### Setting the density of TiTaPd2Si4 (Pm): a search over pressure

Search over pressure for TiTaPd2Si4 (Pm). Goal: density 8.0 g/cm³ ± 0.1 g/cm³. Each run uses PBE in the unnamed code. Runs are available only at 0, 2.5, 5 and 10 GPa.

The first run, at 2.5 GPa, gives 7.6 g/cm³.

Current result: too low. Because pressure raises the density, the search moves to 10 GPa. Result: 8.0 g/cm³. This meets the target of 8.0 g/cm³ within tolerance, so no further runs are needed.